Here we search for the share of Ti replaced by Pd that gives TiN (rock salt) a lattice parameter a of 4.2456 Å, within 0.0020 Å. Each run is a calculation with PBEsol in the unnamed code. The available settings are 0, 3.7, 6.25 and 12.5 %, and runs can only be done at these values.

Our first run is at 6.25 %. It gives 4.2239 Å. Since the value is too low and we do not yet know which way to go, we add a run at 12.5 %, which gives 4.2466 Å. This falls within the tolerance, so the search is finished. Interpolating between the runs, the value would be exactly 4.2456 Å at about 12.22 %.